### Setting the mean nearest-neighbour distance of AlAuAsBr (Cc) by variation of thickness of a film with (010) faces

Using PBEsol in the unnamed plane-wave code, runs on AlAuAsBr (Cc) are made at several values of thickness of a film with (010) faces until the mean nearest-neighbour distance comes to 2.4355 Å, within 0.0007 Å. The accessible settings are limited to 9.1, 13.7, 18.2 and 22.8 Å, and the answer is therefore confined to these values.

The initial run at 18.2 Å returned 2.4339 Å. The value falls short of the target, and one run alone does not indicate the direction. A second run at 22.8 Å gave 2.4359 Å. The target is thus met within the tolerance, and the search concludes.